Which of 10 crystals of space group Cm has a formation energy of -0.62 eV/atom, within 0.05 eV/atom? Candidates are calculated one at a time, using SevenNet-l3i5+D3(BJ) in SevenNet.

Earlier calculations give the volume per atom of each candidate:

| candidate | volume per atom (Å³) |
|---|---|
| GaIn7Se8 | 29.1 |
| TaNbAl2O8 | 12.0 |
| Ga4SbAs4P | 23.7 |
| In4SbAs3 | 29.9 |
| Al3In5As4P4 | 24.8 |
| Cd7HgSe2S6 | 26.2 |
| GaIn3Se3S | 27.7 |
| In4Te5S | 34.0 |
| Sc3AlInN5 | 11.0 |
| Al4Ga3InN8 | 11.4 |

For crystals of space group Cm, volume per atom and formation energy tend to rise together. Earlier results show a larger volume per atom mostly paired with a higher formation energy. This steers the choice. First up: Al4Ga3InN8, with a calculated formation energy of -0.96 eV/atom. The result falls short of the target. So the search moves to a larger volume per atom, picking TaNbAl2O8 (12.0 Å³). The result is -2.87 eV/atom. The result for TaNbAl2O8 moved away from the target. This goes against the rule of thumb. The volume per atom alone does not decide the outcome. As the value is too low, In4SbAs3 is calculated next, its volume per atom being larger at 29.9 Å³. The result is -0.14 eV/atom. A straight line through the last two results puts the target at a volume per atom of about 26.8 Å³. Of the remaining candidates, Cd7HgSe2S6 comes nearest, at 26.2 Å³. It gives -0.59 eV/atom. This crystal fits the requirement. No further candidates are needed.